**Search over biaxial strain in the (001) plane for a target volume per atom of ZnCdCu4Sn2S8 (P-42m)**

Target: a volume per atom of 20.43 Å³ (tolerance 0.01 Å³) for ZnCdCu4Sn2S8 (P-42m), to be reached by adjusting the biaxial strain in the (001) plane. Method PET-MAD-S 1.6, code UPET. Calculations are limited to -1, -0.5, 0, +0.5 and +1 %.

Starting at 0 % gives 20.56 Å³.

The current value is too high. Since stretching a crystal usually gives it more volume, the next run uses −1 %, which gives 20.41 Å³.

Next is −0.5 %, between −1 % and 0 %, whose results enclose the target. It gives 20.48 Å³.

The target, 20.43 Å³, lies between the results for −1 % and −0.5 %, which are adjacent settings. Both miss the tolerance. Closest: −1 % (20.41 Å³). A straight line between the two points gives about −0.86 %.

All runs from the text above, in order of execution, are collected in the table below.

| strain (%) | volume per atom (Å³) |
|---|---|
| 0 | 20.56 |
| −1 | 20.41 |
| −0.5 | 20.48 |